This study searches among 15 crystals that contain oxygen for one with a shear modulus of 80 GPa, to within 2 GPa, calculating candidates one by one with SevenNet-l3i5 in SevenNet 0.13.0. The formation energy of each candidate is already known from earlier calculations and is listed in the table below.

| candidate | formation energy (eV/atom) |
|---|---|
| La2ScGaO6 (C2/m) | -3.094 |
| Sc3AlO6 (R3) | -3.352 |
| CaHf4Zn2SnO12 (Immm) | -2.752 |
| TiSiO4 (Pnc2) | -2.750 |
| In2CdSnO6 (P-6m2) | -1.296 |
| Zr3GeO8 (P2/m) | -2.831 |
| MgSnO3 (R32) | -2.063 |
| Ba2Sr2P2O (I4/mmm) | -1.570 |
| NaLaHf2O6 (P4/mmm) | -3.257 |
| Ba3Ti2TaO9 (P4/mmm) | -3.046 |
| LuNbO4 (Cmmm) | -3.020 |
| SnPbBi2O6 (R-3) | -1.276 |
| YNbO4 (Cmmm) | -2.942 |
| La2AlBiO6 (R-3) | -2.689 |
| Ba6Na2BiSbO12 (R-3) | -2.180 |

In earlier results for crystals that contain oxygen, candidates with a higher formation energy have mostly had a lower shear modulus. This is used here to narrow the choice. We begin with YNbO4, for which the calculation gives 69 GPa. The result lies below the target, so the next choice is NaLaHf2O6, with a lower formation energy of -3.257 eV/atom. This gives 80 GPa. The result falls within the tolerance, so this crystal is the one sought, found after two runs.